# Finding the right thickness of a film with (010) faces for the mean nearest-neighbour distance of CaMgC2N4 (C2/m)

We looked for the thickness of a film with (010) faces that brings the mean nearest-neighbour distance of CaMgC2N4 (C2/m) to 1.486 Å, with a tolerance of 0.001 Å, using PET-OMAD-S in UPET 0.3.1. The runs were limited to 3.4, 5.2, 6.9 and 8.6 Å, so no other settings were available to us.

The first run, at 6.9 Å, gives 1.480 Å.

Since this is too low and we do not yet know which way the value changes, we also ran 3.4 Å, which gives 1.462 Å.

We went in the wrong direction there. Switching to the other side, at 8.6 Å, gives 1.485 Å.

That is within the tolerance, so the search stops here.

The table that follows gives each of these runs in the order they were performed.

```
thickness (Å),mean nearest-neighbour distance (Å)
6.9,1.480
3.4,1.462
8.6,1.485
```